Using SIESTA and vdW-DF-C09, we look for the share of Ge replaced by Si at which the calculated lattice parameter c of BaZrAl4Ge4 (P2/m) equals 7.3423 Å, allowing a deviation of 0.0040 Å. You are limited to the settings 0, 25, 50, 75 and 100 %, and no runs can be made at values in between.

At 50 %, where we start, the calculation gives 7.3105 Å. This is too low, and from a single run we cannot tell which way to go, so we make a second run at 0 %. It gives 7.3446 Å. That is close enough to the target of 7.3423 Å, and the search stops after two runs. An interpolation between the runs places the exact value of 7.3423 Å at about 3.4 %.